Here the search runs over crystals, not settings: 12 crystals of space group R-3 that contain oxygen, each calculated in turn with PBEsol in the unnamed code, until one has a volume per atom of 13.366 Å³ within 0.100 Å³.

We already have the mean atomic mass for all of them, as listed below.

| candidate | mean atomic mass (u) |
|---|---|
| La2MgHfO6 | 57.7 |
| MgGeO3 | 29.0 |
| Li2NbVO6 | 25.4 |
| Mg6TeSeO12 | 27.2 |
| TiCoO3 | 31.0 |
| MnFeC2O6 | 23.1 |
| ZnCdC2O6 | 29.8 |
| CaSnO3 | 41.4 |
| LiSbO3 | 35.3 |
| NaSbO3 | 38.5 |
| KSbO3 | 41.8 |
| Lu3GaO6 | 69.1 |

In earlier results for crystals of space group R-3 that contain oxygen, the volume per atom mostly rises with the mean atomic mass, so a higher mean atomic mass points to a larger volume per atom. This guides our choice. The first candidate is KSbO3, with a volume per atom of 15.436 Å³. This lies above the target. A crystal with a lower mean atomic mass comes next, namely Mg6TeSeO12 (27.2 u), and the result is 10.735 Å³. A straight line through the last two results puts the target at a mean atomic mass of about 35.4 u. Of the crystals left, LiSbO3 (35.3 u) comes nearest, and it gives 11.399 Å³. The result is below the target, so we move to a higher mean atomic mass. The crystal CaSnO3, at 41.4 u, gives 13.319 Å³. This crystal meets the target within the tolerance, and the search ends after four runs.